### Searching crystals of three elements for a target volume per atom

We look for a volume per atom of 11.128 Å³, within 0.800 Å³, among 15 crystals of three elements. Each candidate is calculated in turn with PBE in VASP. Below, the candidates are listed with their known mean atomic masses.

| candidate | mean atomic mass (u) |
|---|---|
| AlGa4Sb5 (I-4m2) | 91.5 |
| SrCo3P (P4/nmm) | 59.1 |
| InBO3 (R-3c) | 34.7 |
| SrMgTe4 (P2_1/c) | 103.7 |
| GdYO2 (R3m) | 69.5 |
| TaNb2C3 (C2/m) | 67.1 |
| CaCuO2 (P4/mmm) | 33.9 |
| ZrNbCu2 (Pmma) | 77.8 |
| NbAl2Ga (I-4m2) | 54.1 |
| Ga2AsP (P3m1) | 61.3 |
| PrClO (P4/nmm) | 64.1 |
| Pr3Ga2Ni6 (Im-3m) | 83.1 |
| Ni3Pt3Si2 (Pmmm) | 102.2 |
| Y2Ga2Fe15 (R-3m) | 60.8 |
| SmCoSn2 (Cmcm) | 111.7 |

Among crystals of three elements, a higher mean atomic mass has mostly gone with a larger volume per atom in earlier results. The search uses this to pick candidates. For Ni3Pt3Si2, the first candidate, the result is 12.924 Å³. That is above the target, so the next candidate has a lower mean atomic mass: AlGa4Sb5, at 91.5 u. It gives 30.102 Å³. Against expectation, the result for AlGa4Sb5 is further off. So more than the mean atomic mass matters, and we keep searching. Since the value lies above the target, we take InBO3, whose mean atomic mass is lower at 34.7 u. Its result is 10.892 Å³. The result is within the tolerance. This is the crystal we were searching for.